## Finding the strain along [1-100] under uniaxial stress that gives WMo3N4 (P-3m1) a set uniaxial stress

We calculate the uniaxial stress of WMo3N4 (P-3m1) with PET-MAD-S 1.6 in UPET at several values of the strain along [1-100] under uniaxial stress until it equals 4.3 GPa within 0.6 GPa. The available settings are -2, -1, +1 and +2 %, and no others.

At -2 %: -7.5 GPa.

So far the value is too low, and more stretching needs more tensile stress. This points to -1 %, giving -3.6 GPa.

A straight line through the last two runs reaches the target near +1.0 %. The nearest available setting, +1 %, gives 3.1 GPa.

Still short of the target, so the next run goes further, to +2 %, and gives 6.2 GPa.

The search ends without a match. The results for +1 % and +2 % enclose 4.3 GPa, yet both miss the tolerance, +1 % being closer with 3.1 GPa. A straight line gives about +1.4 %.